The question is which of 10 crystals of space group P4/mmm that contain gallium reaches a Fermi velocity of 3.51 ×10⁵ m/s, within 0.20 ×10⁵ m/s. We answer it by calculating one candidate after the other with PBE in FLEUR. For every candidate the mean atomic mass is known beforehand, and we list it below.

| candidate | mean atomic mass (u) |
|---|---|
| TiGa | 59 |
| Ga2Cu | 68 |
| GaAuTeSe | 118 |
| AlGaNi2 | 54 |
| MnGa | 62 |
| GaTlBi2 | 173 |
| GaAlAs2 | 62 |
| GaInTe2 | 110 |
| Ti2AlGa | 48 |
| GaCuTeSe | 85 |

To choose the next candidate, we use a trend seen in earlier results for crystals of space group P4/mmm that contain gallium: where the mean atomic mass is higher, the Fermi velocity is mostly higher as well.

We begin with GaTlBi2, for which the calculation gives 7.01 ×10⁵ m/s.

Since we are above the target, we choose a crystal with a lower mean atomic mass. GaAuTeSe, at 118 u, gives 10.02 ×10⁵ m/s.

The value for GaAuTeSe lies further from the target, which the rule of thumb did not predict. So the mean atomic mass is not all that matters, and we go on. Since we are above the target, we choose a crystal with a lower mean atomic mass. Ti2AlGa, at 48 u, gives 3.52 ×10⁵ m/s.

This crystal meets the requirement, which completes the search.